## Dependence of the volume per atom of YAlN2 (P3m1) on the biaxial strain in the (0001) plane and choice of a working point

For YAlN2 (P3m1), the biaxial strain in the (0001) plane is to be found at which the volume per atom comes to 13.883 Å³ ± 0.040 Å³. Each setting is calculated with PBEsol in VASP 6.6.1. Within this protocol, a run can be made at each of -3, -1.5, 0, +1.5 and +3 %, and at no setting outside this list.

The first run, at 0 %, gives 14.085 Å³. Because stretching a crystal usually gives it more volume, a result that is too high tells us which side to search next. The protocol takes -3 % and obtains 13.650 Å³. The last two runs, joined by a straight line, point to roughly -1.4 %. The closest setting that can be used is -1.5 %, and it yields 13.881 Å³. The target is reached at -1.5 %, where the calculation gives 13.881 Å³. In all, three runs were made.